The ionisation energy of Hf2TeSeS2 (single layer) is to be brought to 5.97 eV, with a tolerance of 0.01 eV, by varying the biaxial strain in its plane. All values are obtained from r2SCAN calculations in GPAW 26.7.0. Only a limited set of settings is available for the calculations, namely 0, +0.5, +1 and +1.5 %.

The first run, at 0 %, gives 5.84 eV.

The first run is made at an extreme setting and yields a value that is too low. The remaining settings all lie on one side of it, so +0.5 % is chosen next. The result is 5.89 eV.

From a linear estimate based on the last two results, the target should be reached near +1.30 %. The run is therefore made at +1.5 %, the closest setting available, and 5.97 eV is obtained.

At +1.5 %, a value of 5.97 eV is found, which meets the target. The search is therefore complete.